Calculations with MACE-MPA-0 in MACE 0.3.16 are made, one candidate after another, to find which of 15 crystals of four elements reaches a maximum zone-centre phonon frequency without LO shift of 256.04 cm⁻¹ within 20.00 cm⁻¹. Earlier calculations provide the volume per atom for every candidate. These values are given in the following table.

\begin{tabular}{lrr}
\hline
candidate & structure & volume per atom (Å³) \\
\hline
KScTi2O6 & Fm-3m & 11.524 \\
BeCd5Se3S3 & P3m1 & 25.956 \\
ZrTa2NbN4 & P2/m & 11.300 \\
TaSi4Ge4C & Imm2 & 19.437 \\
La3PbAs3S & P-6m2 & 33.364 \\
CaHf2PbO6 & Pmm2 & 14.334 \\
Al2GaBN4 & P3m1 & 9.722 \\
ScPb2SbO6 & P4/mmm & 13.838 \\
Sc2TaN3O & Immm & 12.795 \\
Ti3Ni3Si2Ge & P-6 & 13.448 \\
BaZr2SnO6 & I-42m & 14.810 \\
Sr2PtSO6 & I4/m & 12.726 \\
KGaSeO & Pmm2 & 22.611 \\
Cd2Co3Ni3C2 & P4mm & 11.380 \\
HfNb3S4O4 & Cmmm & 16.198 \\
\hline
\end{tabular}

For crystals of four elements, previous results indicate that the maximum zone-centre phonon frequency without LO shift is mostly lower where the volume per atom is larger. The choice of the next candidate is based on this trend.

The search begins with BeCd5Se3S3. Its maximum zone-centre phonon frequency without LO shift is calculated to be 529.93 cm⁻¹. Being too high, this result points to a crystal with a larger volume per atom. The choice falls on La3PbAs3S (33.364 Å³), which yields 262.98 cm⁻¹. This crystal is the one sought, and the search concludes after two runs.